The aim here is to find the share of Sb replaced by Bi that gives MgAgSb (half-Heusler) a volume per atom of 22.530 Å³ within 0.090 Å³. All calculations were done with PBEsol in GPAW. Only 0, 25, 50, 75 and 100 % can be used as settings.

A first run at 75 % results in 23.798 Å³. Because the result is too high and a single point gives no direction, the next run was at 100 %. It yields 24.257 Å³. Drawing a straight line through the two most recent results puts the target at roughly 6 %. The nearest setting I can use is 0 %. It gives 22.494 Å³. This falls within the tolerance, which ends the search after three runs.